This search goes through 17 crystals that contain niobium to find a formation energy of -0.7062 eV/atom, within 0.0500 eV/atom. We calculate the formation energy with PET-OMat-S in UPET 0.3.1 for one crystal at a time.

Earlier calculations provide the following values of the mean nearest-neighbour distance for the candidates.

```
candidate   structure  mean nearest-neighbour distance (Å)
TiNb3Mo2C3       P3m1                                 2.16
NbGa2Ru         I-4m2                                 2.76
Nb3V2N5          R-3m                                 2.13
Sc2Nb2AgAu        P-1                                 2.85
Ta4Nb2CN2          C2                                 2.17
TaNb4C5         P-6m2                                 2.28
TiNbN2       I4_1/amd                                 2.13
TaNb3N4          C2/c                                 2.21
TaNbRu9W         P3m1                                 2.72
TiTaNb4N6        P3m1                                 2.18
Hf3Ti2NbN6       Amm2                                 2.20
TaNb2N3          P2/m                                 2.18
HfNb5B4          P4/m                                 2.23
Ta2NbN3         P-3m1                                 2.24
NbMnP2          P-3m1                                 2.41
Ta5NbC2N4          Cm                                 2.11
TiNbSi          P-62m                                 2.59
```

Earlier results for crystals that contain niobium show that those with a larger mean nearest-neighbour distance mostly have a higher formation energy, and this guides the choice of the next candidate.

The first candidate, TaNb3N4, gives -1.0827 eV/atom.

Too low, so we pick a crystal with a larger mean nearest-neighbour distance, namely NbMnP2 at 2.41 Å. It yields -0.7195 eV/atom.

With this result, the search has found the crystal it needs.